Among 12 crystals that contain nitrogen, we look for a density of 5.6 g/cm³ within 0.1 g/cm³. Candidates are run one after another, with revPBE in GPAW 26.7.0. Each candidate's mean atomic mass is given here:

| candidate | mean atomic mass (u) |
|---|---|
| YAl2GaN4 (P3m1) | 34 |
| ZnGeN2 (R3m) | 42 |
| Al2BN3 (I-4m2) | 18 |
| AlGaInN3 (Imm2) | 42 |
| Al2GaN3 (I-4m2) | 28 |
| AlGa2B3P3N3 (P31m) | 28 |
| B2AsN (P3m1) | 28 |
| GaAlN2 (P3m1) | 31 |
| ScAl2GaN4 (P3m1) | 28 |
| Al2GaB3P3N3 (P31m) | 24 |
| Ga3AlN4 (P3m1) | 37 |
| ZrMoN2 (P-6m2) | 54 |

For crystals that contain nitrogen, those with a higher mean atomic mass mostly have a higher density. We use this to choose the next candidate.

We calculate ScAl2GaN4 first and get 3.8 g/cm³.

This is too low, so we pick a crystal with a higher mean atomic mass: ZnGeN2, at 42 u. It gives 5.6 g/cm³.

That is the crystal we were after. The search ends.